The aim is to find the strain along [1-100] under uniaxial stress at which the density of WSeS (P-3m1) reaches 8.697 g/cm³, within 0.009 g/cm³. Calculations with PET-OMat-S+D3(BJ) in UPET 0.3.1 are used. Calculations are available only at -1.2, 0, +1.2 and +2.4 %.

We start at -1.2 % and obtain 8.757 g/cm³.

The value so far is too high. Since stretching a crystal usually lowers its density, the next setting is 0 %, which gives 8.693 g/cm³.

The result meets the target of 8.697 g/cm³ within tolerance, so the search stops here, after two runs.